This section determines the biaxial strain in the (001) plane at which ZrS3 (P2_1/m) has a volume per atom of 21.431 Å³, to within 0.060 Å³, using r2SCAN+D3(BJ) calculations in the unnamed code. I could run the calculations only at the following settings: -2, -1, 0, +1 and +2 %.

My first calculation was made at 0 % and gave 20.811 Å³. The last result was too low, and because stretching a crystal usually gives it more volume, the following run used +1 %. It returned 21.105 Å³. From a straight line through the previous two runs, I estimated about +2.1 %. The nearest setting available was +2 %, where the value came out as 21.394 Å³. This is within the tolerance, so the search ended there after three runs.